Candidates among films that contain manganese for a specified maximum atomic spin moment

Using LDA in SIESTA, I calculate the maximum atomic spin moment of one candidate at a time, looking among 9 films that contain manganese for a value of 3.388 μB within 0.060 μB. Before these calculations, all structures were relaxed with PBE. Earlier calculations supply the following densities of states near the Fermi level for the candidates.

```
candidate       crystal structure                     film  DOS within 0.2 eV of the Fermi level (states/eV per atom)
MnFeNi2(100)                I-4m2                    7.1 Å                                                      1.124
MnNi2Sn(110)              Heusler                    8.6 Å                                                      0.669
MnZnTe2(10-10)              P-3m1                   14.2 Å                                                      0.428
CaMn5S6(100)                 C2/m                   16.6 Å                                                      0.533
MnZn2Cu(110)               P4/mmm                    3.8 Å                                                      0.667
Nb5Mn3Fe2(010)                  –  11 Å, Fe at the surface                                                      1.101
MnZnPd4(010)               P2_1/m                    8.3 Å                                                      0.356
MnCrTe2(110)               P4/mmm                    8.6 Å                                                      0.555
Mn3P2Te(100)                    –   8 Å, Te at the surface                                                      0.785
```

I rely on a trend from earlier results for films that contain manganese: those whose density of states near the Fermi level is higher mostly have a maximum atomic spin moment that is smaller.

Starting with CaMn5S6(100), I obtain 4.334 μB. Too high. I pick Mn3P2Te(100), with a higher density of states near the Fermi level of 0.785 states/eV per atom, and get 2.901 μB. A linear estimate places the target at about 0.699 states/eV per atom in density of states near the Fermi level. Among the remaining crystals, MnNi2Sn(110) (0.669 states/eV per atom) is nearest. Its result is 3.990 μB. Search ended without a match. The results and the guiding rule point to a density of states near the Fermi level between 0.669 states/eV per atom and 0.785 states/eV per atom, but none of the remaining candidates falls in that interval. Closest result: Mn3P2Te(100), with 2.901 μB.